**Selecting among crystals of space group I4/mcm by their densities**

Which of 10 crystals of space group I4/mcm reaches a density of 2.1 g/cm³ within 0.2 g/cm³? I address this with PBE calculations in VASP, one candidate after another. The following table lists the mean atomic mass of all candidates, which is known beforehand.

| candidate | mean atomic mass (u) |
|---|---|
| MoTe2 | 117.05 |
| Sr2Be | 61.42 |
| Li2B | 8.23 |
| LiTiH3 | 11.57 |
| SiGe2 | 57.78 |
| GaP2 | 43.89 |
| AlN2 | 18.33 |
| Ni2Ge | 63.34 |
| Sb2O | 86.51 |
| InCdTe2 | 120.61 |

Earlier results for crystals of space group I4/mcm show that those with a higher mean atomic mass mostly have a higher density. I use this trend to guide the choice of the next candidate. A first calculation for Ni2Ge yields 8.3 g/cm³. With the result above the target, I move to Li2B, whose mean atomic mass of 8.23 u is lower. The calculation gives 1.3 g/cm³. Following a straight line through the last two results, the target should lie near a mean atomic mass of 14.53 u. The closest remaining candidate, LiTiH3 at 11.57 u, gives 2.2 g/cm³. This crystal is the one sought, as its value is close enough to 2.1 g/cm³ to meet the tolerance.